## Finding the pressure that gives TaSiC2 (P6_3mc) its target lattice parameter c

At which pressure does the lattice parameter c of TaSiC2 (P6_3mc) hit 11.08 Å, within 0.01 Å? We find out by running PBE calculations in GPAW. We can run the calculations at 0, 3, 6, 9 and 12 GPa and at no other settings.

We start at 0 GPa and get 11.13 Å.

So far the result is too high. We know that pressure usually shortens the lattice parameters, so that points to 3 GPa as the next setting. It gives 11.08 Å.

The search ends here, since this is within the tolerance. Total: two runs.